Which pressure gives YNi4B (P6/mmm) a lattice parameter c of 6.8494 Å? A deviation of up to 0.0050 Å is accepted. The lattice parameter c is calculated with r2SCAN in VASP 6.6.1. The choice of setting is limited to 0, 2.5, 5, 7.5 and 10 GPa.

We start at 0 GPa and get 6.8805 Å.
The value so far is too high. Since pressure usually shortens the lattice parameters, the next setting is 5 GPa. It gives 6.8267 Å.
A straight line through the last two results points to 2.9 GPa. The nearest setting we can use is 2.5 GPa. It gives 6.8527 Å.
With 6.8527 Å, the run at 2.5 GPa meets the target of 6.8494 Å. In total, three runs were needed.